I looked for a crystal among 12 crystals that contain titanium with a maximum zone-centre phonon frequency without LO shift of 351 cm⁻¹, give or take 10 cm⁻¹. Each candidate was calculated in turn with SevenNet-l3i5 in SevenNet 0.13.0.

The table below gives the mean nearest-neighbour distance of each candidate, taken from earlier calculations.

```json
[
  {"candidate": "TiSnO2", "structure": "R-3m", "mean nearest-neighbour distance (Å)": 2.25},
  {"candidate": "Hf3TiO8", "structure": "Cmmm", "mean nearest-neighbour distance (Å)": 2.15},
  {"candidate": "CsLuTi2O6", "structure": "Amm2", "mean nearest-neighbour distance (Å)": 2.00},
  {"candidate": "LaTi2BiO6", "structure": "Cm", "mean nearest-neighbour distance (Å)": 2.05},
  {"candidate": "TiTaNbSi6", "structure": "P2", "mean nearest-neighbour distance (Å)": 2.56},
  {"candidate": "Ti4C3N", "structure": "Pm-3m", "mean nearest-neighbour distance (Å)": 2.16},
  {"candidate": "TiNbAl2Co8", "structure": "P3m1", "mean nearest-neighbour distance (Å)": 2.42},
  {"candidate": "TiMoCN", "structure": "R3m", "mean nearest-neighbour distance (Å)": 2.12},
  {"candidate": "HfTiCO", "structure": "R3m", "mean nearest-neighbour distance (Å)": 2.21},
  {"candidate": "Ti2Ta4C3N3", "structure": "P-62m", "mean nearest-neighbour distance (Å)": 2.23},
  {"candidate": "TiIn3O6", "structure": "R3", "mean nearest-neighbour distance (Å)": 2.08},
  {"candidate": "TiAl", "structure": "P-3m1", "mean nearest-neighbour distance (Å)": 2.80}
]
```

The choice follows a trend seen earlier among crystals that contain titanium, where a larger mean nearest-neighbour distance mostly goes with a lower maximum zone-centre phonon frequency without LO shift.

I started with TiTaNbSi6, which gives 396 cm⁻¹. Above the target, so I went to a larger mean nearest-neighbour distance. TiAl (2.80 Å) gives 347 cm⁻¹. This is the crystal I was looking for, so the search ends here.